At which thickness of a film with (11-20) faces does the mean nearest-neighbour distance of CoAg (R-3m) reach 2.498 Å, give or take 0.002 Å? Calculations with MACE-MPA-0 in MACE 0.3.16 can answer that. Only 5.4, 6.8, 8.1 and 9.5 Å are available as settings for the runs.

At 6.8 Å, the first calculation comes out at 2.493 Å. That is too low, and a single run does not show which way to go, so the next run is at 9.5 Å. It gives 2.513 Å. The target lies between the results at 6.8 Å and 9.5 Å, so the next run is at 8.1 Å, in between. It gives 2.498 Å. This meets the target of 2.498 Å within the tolerance, so no further runs are needed. In all, the search took three runs.